Which of 14 crystals that contain cadmium has a mean nearest-neighbour distance of 2.1810 Å, within 0.0400 Å? We calculate the mean nearest-neighbour distance one candidate at a time with MACE-MPA-0 in MACE 0.3.16.

We already have the mean atomic mass for all candidates, as listed below.

| candidate | structure | mean atomic mass (u) |
|---|---|---|
| CdPb2Te3 | P-3m1 | 152 |
| MgAlGa3CdS8 | R3m | 45 |
| MgCd2CuO4 | P3m1 | 47 |
| Mg2ZnCdO4 | Imm2 | 36 |
| AlIn3Cd2O8 | R-3m | 52 |
| MgCd3Se2S2 | P3m1 | 73 |
| Cd4SiSnO8 | I-4 | 52 |
| MgZn4CdO6 | Cm | 41 |
| CdGeCO | P3m1 | 53 |
| CdPb2Se2S | Immm | 119 |
| ZrHfCd2O6 | P4/mmm | 59 |
| GaCd2AgO4 | P2/m | 58 |
| ZnCd5O6 | C2/m | 60 |
| CsCdCl3 | cubic perovskite | 70 |

Earlier results for crystals that contain cadmium show that those with a higher mean atomic mass mostly have a larger mean nearest-neighbour distance, which helps choose where to look next. First up is MgCd3Se2S2, with a mean nearest-neighbour distance of 2.5941 Å. The result is too high, so the next mean atomic mass should be lower. MgZn4CdO6 has 41 u. It gives 2.0117 Å. Too low a value calls for a higher mean atomic mass. The candidate CdGeCO, with 53 u, is calculated next and gives 2.0034 Å. The result for CdGeCO moved away from the target, against the rule of thumb, so the mean atomic mass is clearly not all that counts. We carry on with the search. Since we are below the target, we move to a higher mean atomic mass. The candidate is CsCdCl3 (70 u), and it gives 2.8935 Å. Drawing a straight line through the last two points, the target should sit at a mean atomic mass near 56 u. The closest remaining candidate is GaCd2AgO4 at 58 u, which gives 2.1584 Å. This crystal meets the requirement, which finishes the search after five runs.